# Finding the biaxial strain in the (0001) plane that gives ScAlO3 (R32) a chosen density

The density of ScAlO3 (R32) is to be brought to 4.035 g/cm³, within 0.009 g/cm³, by choosing the biaxial strain in the (0001) plane. Rigid-ion Morse calculations in LAMMPS are used. Runs can be made at -2, -1, 0, +1 and +2 % only.

The first run is made at 0 %. The result is 3.944 g/cm³. So far the value was too low. The search moved to -2 % because stretching a crystal usually lowers its density. This run gave 4.038 g/cm³. This is within the tolerance, and the search ended.